Using PBEsol in VASP, I searched for the biaxial strain in the (0001) plane at which GaAlN2 (P3m1) has a minimum direct gap of 2.88 eV, within 0.01 eV. I can only run the calculation at the following settings: -1, -0.5, 0, +0.5 and +1 %.

The first run, at 0 %, gives 2.84 eV. Too low, but from one run alone I could not tell which way to move. A second run at +1 % gives 2.77 eV. Drawing a straight line through the last two points puts the target at about -0.57 %. At -0.5 %, the closest available setting, the result is 2.86 eV. Taking the last two runs and joining them by a straight line gives about -0.83 % for the target. Running -1 %, the closest available, gives 2.88 eV. This is within the tolerance, so I ended the search here.

The table below lists all runs described above, in the order in which I made them.

| strain (%) | minimum direct gap (eV) |
|---|---|
| 0 | 2.84 |
| 1 | 2.77 |
| -0.5 | 2.86 |
| -1 | 2.88 |